We have 8 crystals that contain carbon and want one with a band gap of 1.386 eV, give or take 0.200 eV. The band gap is calculated with HSE03, using VASP, for one crystal at a time. The structures used here had already been relaxed with another method, PBE.

The mean atomic mass of all candidates is known beforehand and is given in the table.

```
candidate,mean atomic mass (u)
SiC (zinc blende),20.0
Ge5C3 (P-43m),49.9
TiSiC2 (P6_3mc),25.0
HfSiC2 (P6_3mc),57.6
Li4SiCO6 (C2),13.7
ZrSiC2 (P6_3mc),35.8
Zn3Cd3Te2C2 (Cmm2),81.3
Na4SiCO6 (C2),19.0
```

We can use what is known about crystals that contain carbon. In earlier results, those with a higher mean atomic mass mostly had a smaller band gap, and we choose the next candidate accordingly.

We begin with Zn3Cd3Te2C2, which gives 0.000 eV.

Too low. We therefore choose HfSiC2, with a lower mean atomic mass of 57.6 u, and obtain 1.573 eV.

This crystal is the one we were looking for, since its result lies within the tolerance of the target.